Our aim is a crystal with an effective electron mass of 1.52 mₑ, within 0.03 mₑ, among 13 crystals that contain tellurium. We calculate candidates one after the other with rVV10 in VASP. Earlier calculations provide the minimum direct gap of each candidate, listed below.

| candidate | minimum direct gap (eV) |
|---|---|
| W4Te7Se (P3m1) | 0.556 |
| ZnPbTe2 (P6_3mc) | 0.993 |
| W4Te7Se (Pm) | 0.776 |
| GeBiSbTe4 (R-3m) | 0.378 |
| YGe2SbTe5 (P3m1) | 0.553 |
| PTeS2 (P1) | 0.846 |
| Al4TeSeS2 (P3m1) | 0.944 |
| TeH27C17 (P-1) | 1.955 |
| Zn3SnTeSe3 (Pm) | 1.226 |
| Ge2TeSe (Pmc2_1) | 0.538 |
| Sc2Ge2Te5 (P-3m1) | 0.850 |
| As2TeH4C (P2_1/c) | 1.081 |
| WMo3Te6Se2 (Imm2) | 0.731 |

Earlier results for crystals that contain tellurium show that those with a larger minimum direct gap mostly have a larger effective electron mass, and this guides the choice.

For WMo3Te6Se2, the first candidate, we get 0.77 mₑ. The result is too low, so we move to a crystal with a larger minimum direct gap: Zn3SnTeSe3, with 1.226 eV. It gives 0.27 mₑ. Zn3SnTeSe3 does not follow the rule of thumb: its result moves away from the target. Other factors besides minimum direct gap play a part, and we keep searching. To bring the value up, we take TeH27C17, a crystal with a larger minimum direct gap of 1.955 eV. The result is 1.52 mₑ. With this result the crystal matches 1.52 mₑ, and the search stops after three runs.